The question is at which pressure the Fermi velocity of TaB2 (P6/mmm) reaches 9.04 ×10⁵ m/s, within 0.01 ×10⁵ m/s. Calculations with PBEsol in the unnamed plane-wave code answer it. Each run must use one of the settings 0, 2, 4 and 8 GPa.

A first calculation at 0 GPa yields 8.89 ×10⁵ m/s.

The opening run used the extreme setting at one end. Its value lay below the target. The remaining candidates all lie on one side of it. Of these, 4 GPa comes next. It yields 9.03 ×10⁵ m/s.

This value counts as a match for the target of 9.04 ×10⁵ m/s. The search ends here.